### Finding the pressure for a target volume per atom in CdO (rock salt)

This search concerns CdO (rock salt) and its volume per atom. The target is 12.979 Å³, with a tolerance of 0.030 Å³. The setting to vary is the pressure, and the runs use r2SCAN in VASP 6.6.1. We can run calculations at the following settings only: 0, 2, 4, 6 and 8 GPa.

A first calculation at 4 GPa yields 12.838 Å³.

The current value is too low. From physics, pressure lowers the volume per atom. The search therefore moves to 2 GPa. This run gives 12.996 Å³. The result lies within the tolerance. The search took two runs in total.